Tuning the density of Ga2AsP (P2_1/m) by share of Ga replaced by Al

At which share of Ga replaced by Al does Ga2AsP (P2_1/m) have a density of 3.39 g/cm³, within 0.09 g/cm³? To be answered by r2SCAN+D4 calculations in the unnamed plane-wave code. Runs are available only at 0, 25, 62.5, 75 and 100 %.

The first calculation, at 100 %, gives 2.98 g/cm³.

Result of the first run is below the target. That run already sat at the limit of the range, so the search can only move one way. 75 % gives 3.42 g/cm³.

That meets the tolerance. No further runs needed.